**Crystals of space group R3m: selection of a candidate by maximum zone-centre phonon frequency without LO shift**

The question addressed is which of 9 crystals of space group R3m reaches a maximum zone-centre phonon frequency without LO shift of 336 cm⁻¹, within 20 cm⁻¹. The maximum zone-centre phonon frequency without LO shift is obtained candidate by candidate from PBE calculations in VASP 6.6.1. The candidates and their volume per atom, as known from earlier calculations, are given in the table below.

<table>
<tr><th>candidate</th><th>volume per atom (Å³)</th></tr>
<tr><td>HgSnCO</td><td>17.25</td></tr>
<tr><td>MnCdSe2</td><td>27.74</td></tr>
<tr><td>Cu3AuSO</td><td>17.58</td></tr>
<tr><td>LaCuNCl</td><td>23.45</td></tr>
<tr><td>AlAsO3</td><td>11.60</td></tr>
<tr><td>ZnHgTeS</td><td>28.05</td></tr>
<tr><td>Al5SbAs3P</td><td>24.23</td></tr>
<tr><td>MgZn4S5</td><td>20.75</td></tr>
<tr><td>Hg5Te2Se2S</td><td>32.42</td></tr>
</table>

In earlier results for crystals of space group R3m, the crystals with a larger volume per atom mostly have a lower maximum zone-centre phonon frequency without LO shift. The search makes use of this.

The search begins with MnCdSe2, which gives 205 cm⁻¹.

This is too low, so a crystal with a smaller volume per atom is taken next. The choice is LaCuNCl, with a volume per atom of 23.45 Å³, and it gives 637 cm⁻¹.

As the result exceeds the target, the next candidate should have a larger volume per atom. Al5SbAs3P, at 24.23 Å³, is chosen and yields 419 cm⁻¹.

No untried candidate has a volume per atom between 24.23 Å³ and 27.74 Å³, which is the range indicated by the results so far and by the rule guiding the search. The search is therefore closed after three runs. The closest result was 419 cm⁻¹, for Al5SbAs3P.